This experiment determines, with HSE06+D3 in VASP, the pressure at which SeCO (R3m) has a band gap within 0.04 eV of 4.76 eV. The available settings are limited to 0, 1, 2 and 4 GPa, and each run uses one of these.

Starting at 0 GPa, the calculation yields 5.30 eV. The first run used an end setting of the range and its result was too high, so only settings on one side remain. The next is 2 GPa, which gives 4.77 eV. The result agrees with the target of 4.76 eV to within the tolerance, so the search is complete after two runs.